## Share of Zn replaced by Cd and the Debye temperature of MgZn4O5 (Cm)

The task for MgZn4O5 (Cm) is to find the share of Zn replaced by Cd that brings its Debye temperature to 311 K, within 7 K, using SevenNet-0 calculations in SevenNet. Only 0, 25, 50, 75 and 100 % are available as settings for the runs.

First run at 25 %: 367 K.

Above target so far. To find out which way to go, the next run is at 0 % and gives 408 K.

Fitting a straight line to the last pair of runs points to about 59 %. At 50 %, the nearest setting on offer, the result is 330 K.

Still short of the target, though the direction was right. Next is 75 %, with 295 K.

Closing this search with no hit. Best result is 295 K from 75 %. The target, 311 K, falls between the results for the adjacent settings 50 % and 75 %, and a straight line between them would reach it near 64 %.